The task is to find which of 15 crystals that contain gold has a mean nearest-neighbour distance of 2.71 Å, give or take 0.03 Å. Each candidate is calculated in turn with PET-OMat-S, using UPET 0.3.1. The mean atomic mass of every candidate is already known and is listed in the table below.

```
candidate    structure  mean atomic mass (u)
AuO2             Fd-3m                    76
Cu4Au3PdSn4       Amm2                   119
NiAuSn2          P-6m2                   123
ZrAu2           I4/mmm                   162
InAuPd2           P3m1                   131
Na3AuBr4        I4/mmm                    73
CdAgAuSiSe4        I-4                    95
AuPO2             R-3m                    65
GaAuSeS            R3m                    94
Au3SiSn3            Cm                   139
In2Ni2Au          P3m1                   109
InCu6AuS4          R-3                    68
Cu5Au2            C2/m                   102
AgAu2Pt3            C2                   181
PrAuPb        P6_3/mmc                   182
```

Among crystals that contain gold, a higher mean atomic mass has mostly gone together with a larger mean nearest-neighbour distance in earlier results, and the search makes use of this. First in line is GaAuSeS, with a result of 2.64 Å. The result is below the target. Turning to a crystal with a higher mean atomic mass, we pick Cu5Au2 (102 u) and get 2.58 Å. The rule of thumb does not hold for Cu5Au2, whose result moved away from the target. Other things besides the mean atomic mass matter, so the search continues. Since the value falls short, the search moves to Cu4Au3PdSn4, whose mean atomic mass of 119 u is higher. It gives 2.70 Å. The target of 2.71 Å has now been reached closely enough, and this crystal ends the search after three runs.